### Density of states near the Fermi level among crystals that contain niobium

Which of 11 crystals that contain niobium has a density of states near the Fermi level of 0.725 states/eV per atom, within 0.020 states/eV per atom? The density of states near the Fermi level is calculated with PBEsol in VASP, one candidate at a time. For each candidate, the mean nearest-neighbour distance from earlier calculations is given in the table.

| candidate | mean nearest-neighbour distance (Å) |
|---|---|
| Ti2Nb3N5 (C2/m) | 2.13 |
| Nb4WCN4 (P3m1) | 2.19 |
| NbMo5 (Cmmm) | 2.70 |
| Nb2Te5 (Cmmm) | 2.71 |
| TaNbC2 (P4/mmm) | 2.22 |
| HfNbSi (P3m1) | 2.56 |
| NbMn2RuO6 (R3) | 2.00 |
| NbCu3 (Cu3Au type) | 2.67 |
| Nb2SnPbO6 (P4/mmm) | 2.18 |
| TaNbC (P3m1) | 2.18 |
| TaNbCN (P6_3mc) | 2.18 |

For crystals that contain niobium, earlier results indicate that the density of states near the Fermi level is mostly higher where the mean nearest-neighbour distance is larger. The choice of candidates follows this. The search begins with Nb2SnPbO6. Its density of states near the Fermi level is 0.409 states/eV per atom. This lies below the target. With its larger mean nearest-neighbour distance of 2.22 Å, TaNbC2 is calculated next and gives 0.335 states/eV per atom. TaNbC2 does not follow the expected trend: its result moved away from the target. Other factors besides the mean nearest-neighbour distance matter, and further candidates are calculated. Being below the target, this calls for a larger mean nearest-neighbour distance. HfNbSi, at 2.56 Å, gives 0.618 states/eV per atom. From a straight line through the two latest results, the target corresponds to a mean nearest-neighbour distance of roughly 2.69 Å. Among the remaining crystals, NbMo5 (2.70 Å) is closest. Its result is 0.546 states/eV per atom. The result for NbMo5 moved away from the target, against the rule of thumb, so the mean nearest-neighbour distance is not all that counts. The search continues. Being below the target, this calls for a larger mean nearest-neighbour distance. Nb2Te5, at 2.71 Å, gives 0.717 states/eV per atom. The crystal matches the target value 0.725 states/eV per atom within the tolerance, which ends the search.